Goal: an electron affinity of 4.462 eV (tolerance 0.090 eV) among 14 films with (100) faces. Method: PBE in SIESTA 5.4.2, one candidate per run. Before these calculations, I relaxed all structures with PBEsol. The table below gives the band gap of each candidate, taken from earlier calculations.

| candidate | crystal structure | film | band gap (eV) |
|---|---|---|---|
| Ga3In2As5(100) | I-4m2 | 8.2 Å | 0.996 |
| HfSnO4(100) | Cmmm | 13.6 Å | 1.470 |
| TiWO5(100) | Pmn2_1 | 7.6 Å | 2.062 |
| Si2Ge3Sn(100) | I-4m2 | 4.0 Å, H-capped | 1.529 |
| CdCu2GeSe4(100) | I-42m | 5.7 Å | 0.792 |
| Si3Ge2(100) | C2/m | 9.8 Å, H-capped | 1.094 |
| Sc2O3(100) | C2/m | 11.3 Å | 3.743 |
| GaIn4P5(100) | Imm2 | 6.1 Å | 0.599 |
| AlIn4As3P2(100) | C2 | 18.7 Å | 1.000 |
| Ga2PN(100) | Pmn2_1 | 3.5 Å | 2.807 |
| Si5C(100) | I-4m2 | 5.4 Å, H-capped | 0.319 |
| Ga3SbAs2(100) | Imm2 | 4.1 Å | 1.422 |
| ZnSiN2(100) | Pna2_1 | 13.1 Å | 2.187 |
| Al3In2P5(100) | Imm2 | 6.0 Å | 0.594 |

For films with (100) faces, earlier results show that a larger band gap mostly goes with a smaller electron affinity, and I choose the next candidate on that basis.

I started with Al3In2P5(100) and obtained 4.770 eV.

Since the value exceeds the target, I took Ga3In2As5(100), whose band gap is larger at 0.996 eV. The result was 3.761 eV.

The two latest results, joined by a straight line, point to a band gap of roughly 0.717 eV. I chose CdCu2GeSe4(100), whose band gap of 0.792 eV is closest, and got 4.255 eV.

The result is below the target. Next came GaIn4P5(100), with a smaller band gap of 0.599 eV, which gave 4.499 eV.

With this result inside the tolerance, I have found the crystal, after four runs.